# Lattice parameter c of Sb4Te3Se3 (P2/m) as a function of share of Te replaced by S

A series of PBE+D3(BJ) calculations with VASP was used to identify the share of Te replaced by S at which the lattice parameter c of Sb4Te3Se3 (P2/m) comes to 9.84 Å, within 0.02 Å. Calculations are available only at the following settings: 0, 33.3, 66.7 and 100 %.

At 0 %, the calculation gives 9.95 Å.

A value above the target at the limiting setting restricted the search to the settings on the opposite side. Accordingly, 33.3 % was chosen for the second run, and it gave 9.85 Å.

With the target of 9.84 Å reproduced within the tolerance, the search is complete.